### Matching a target lattice parameter a across crystals of space group Pmm2 that contain sulfur

The goal is a lattice parameter a of 4.512 Å, within 0.040 Å, among 9 crystals of space group Pmm2 that contain sulfur. We calculate candidates one by one with optB88-vdW in SIESTA.

Below, each candidate comes with its known mean atomic mass.

```
candidate  mean atomic mass (u)
Ni2SCl2O                   39.4
Sn4Se3S                    93.0
Zn4Se3S                    66.3
Ni2SI2O                    69.9
W2Se3S                    106.1
Cd4Se3S                    89.8
CdHg3Te3S                 141.1
Ni2SBr2O                   54.2
CoBiSO2                    66.4
```

For crystals of space group Pmm2 that contain sulfur, earlier results link a higher mean atomic mass to a larger lattice parameter a in most cases, and we pick candidates accordingly.

1. For Ni2SBr2O, the first candidate, we get 3.327 Å.
2. The result is too low. Next comes W2Se3S, whose mean atomic mass is higher at 106.1 u, and it yields 3.318 Å.
3. The result for W2Se3S runs against the rule of thumb, so other factors besides the mean atomic mass play a part. We need a higher result, so we take CdHg3Te3S, with a higher mean atomic mass of 141.1 u. The calculation gives 4.533 Å.

This crystal matches the target of 4.512 Å, and the search ends.